Here the question is which of 13 crystals that contain oxygen gives a volume per atom of 13.2 Å³. A deviation of 0.2 Å³ is allowed. The volume per atom is calculated candidate by candidate, using r2SCAN in VASP 6.6.1.

No calculation is needed for the mean atomic mass. It is known for every candidate, as listed.

| candidate | structure | mean atomic mass (u) |
|---|---|---|
| LaYSc3BiO9 | Cm | 48 |
| AlInCO | P6_3mc | 42 |
| Ti2Sb2O7 | Fd-3m | 41 |
| NaFeSb2O6 | R3 | 42 |
| BaZrHfPbO6 | Pmmm | 71 |
| InBO3 | R-3c | 35 |
| WSi3O8 | Cmmm | 33 |
| AgPO3 | R-3 | 37 |
| SiGeN2O | Cm | 29 |
| RuGeO4 | Cmmm | 40 |
| BaCa3Zr4O12 | P-42m | 41 |
| TaNb3Al4O16 | Immm | 34 |
| SrCo3O4 | P4/mmm | 41 |

Earlier results cover crystals that contain oxygen. In them, the volume per atom is mostly larger where the mean atomic mass is higher. This helps decide which candidate to try. The first candidate is AlInCO. Its volume per atom comes out at 12.3 Å³. That is too low. So the next crystal should have a higher mean atomic mass. The choice is LaYSc3BiO9, with a mean atomic mass of 48 u. It gives 13.3 Å³. This is the crystal we were looking for.